### Shear strain between [100] and [001] needed for the target mean nearest-neighbour distance of Ga5Mo2 (P4/mbm)

At which shear strain between [100] and [001] does the mean nearest-neighbour distance of Ga5Mo2 (P4/mbm) come to 2.6961 Å, within 0.0007 Å? We answer this with PBE calculations in GPAW. Calculations can be run at 0, +1.8, +3.6 and +5.4 % and at no other settings.

The first run, at 0 %, gives 2.7005 Å. Since the first run, at an extreme setting, came out too high, settings on only one side are left. Next: +1.8 %, giving 2.6965 Å. The target, 2.6961 Å, is met within tolerance. Search complete.